## NaYCo4O8 (F-43m): volume per atom against biaxial strain in the (001) plane

At which biaxial strain in the (001) plane does the volume per atom of NaYCo4O8 (F-43m) reach 10.586 Å³, within 0.010 Å³? Calculations with PET-OMat-S in UPET answer this. The available settings are -3, -2, -1 and 0 %, and no others.

Start at 0 %. The result is 10.707 Å³. The value so far is too high. We know that stretching a crystal usually gives it more volume. So the next setting is −2 %. It gives 10.583 Å³.

This is within the tolerance of the target value. We stop here after two runs. By interpolation, the exact value of 10.586 Å³ lies at about −1.95 %.